**Searching among crystals of space group Fm-3m that contain selenium for a target volume per atom**

The task is to find, among 12 crystals of space group Fm-3m that contain selenium, a crystal whose volume per atom is 22.672 Å³ to within 0.300 Å³. Candidates are computed one by one with PBEsol in Quantum ESPRESSO.

The mean atomic mass is already known for every candidate and is listed below.

| candidate | mean atomic mass (u) |
|---|---|
| Cs2SeBr6 | 91.6 |
| La2MnAlSe6 | 83.4 |
| Sr2FeMoSe6 | 80.1 |
| LaYTi2Se6 | 79.7 |
| Cs2SeBrF6 | 53.9 |
| Ba2NiMoSe6 | 90.3 |
| Sr2FeWSe6 | 88.9 |
| Ba2MgWSe6 | 95.7 |
| La2ScAlSe6 | 82.4 |
| Sr2CrFeSe6 | 75.7 |
| Cs2SeCl6 | 61.9 |
| Sr2NiMoSe6 | 80.4 |

We choose with a rule drawn from earlier results for crystals of space group Fm-3m that contain selenium: a higher mean atomic mass mostly means a larger volume per atom.

Our first choice is Sr2FeMoSe6. Its volume per atom is 23.659 Å³. That is too high, so next we take a crystal with a lower mean atomic mass: Sr2CrFeSe6, whose mean atomic mass is 75.7 u. It gives 22.863 Å³. This is the crystal we were looking for, and the search ends here.